We search 9 crystals of space group Pmmn for a lattice parameter b of 5.453 Å, allowing 0.040 Å. The lattice parameter b of each candidate is computed separately with r2SCAN+SOC in the unnamed code. The known mean atomic mass of all candidates is listed in the following table.

| candidate | mean atomic mass (u) |
|---|---|
| Hf2CN | 95.7 |
| TiTaC2 | 63.2 |
| Zr2CN | 52.1 |
| AgPd | 107.1 |
| AgPt | 151.5 |
| AgAu | 152.4 |
| Nb2CN | 53.0 |
| Ag3Sn | 110.6 |
| Ti2CN | 30.4 |

For crystals of space group Pmmn, earlier results link a higher mean atomic mass to a larger lattice parameter b in most cases. Candidates are picked with this in mind.

The first result, for Ag3Sn, is 6.003 Å.

This is too high, so the next candidate has a lower mean atomic mass: Nb2CN, with 53.0 u. It gives 4.426 Å.

A linear estimate from the last two results gives a mean atomic mass of about 90.5 u. The closest remaining candidate is Hf2CN, at 95.7 u, which yields 4.567 Å.

Too low. The next choice is AgPd, whose mean atomic mass of 107.1 u is higher, and its result is 4.655 Å.

Status: no match found. The rule guiding the search, together with the results so far, puts the required mean atomic mass between 107.1 u and 110.6 u. None of the candidates not yet computed lies there. Closest result: Ag3Sn, with 6.003 Å.